Choice of strain along [0001] under uniaxial stress to reach a specified minimum direct gap for Al3NO3 (R-3m)

The question addressed here is which strain along [0001] under uniaxial stress gives Al3NO3 (R-3m) a minimum direct gap of 4.128 eV, to within 0.005 eV. Runs are carried out with AM05 in ABINIT 10.8.3. The crystal structures were relaxed beforehand with PBEsol, a different method from the one used for the values here. Runs may be carried out at -1, 0, +1 and +2 %, and at no other settings.

Run one is made at 0 % and gives 4.160 eV. That is too high, but which way to go is not yet known from one run. A trial at +2 % gives 4.083 eV. The last two points, joined by a straight line, meet the target at around +0.8 %. Taking the nearest available setting, +1 %, the result is 4.129 eV. This falls within tolerance, so the search is complete after three runs.

The table below gives each of the runs described above, in the order in which they were completed.

```json
[
  {"strain (%)": 0, "minimum direct gap (eV)": 4.160},
  {"strain (%)": 2, "minimum direct gap (eV)": 4.083},
  {"strain (%)": 1, "minimum direct gap (eV)": 4.129}
]
```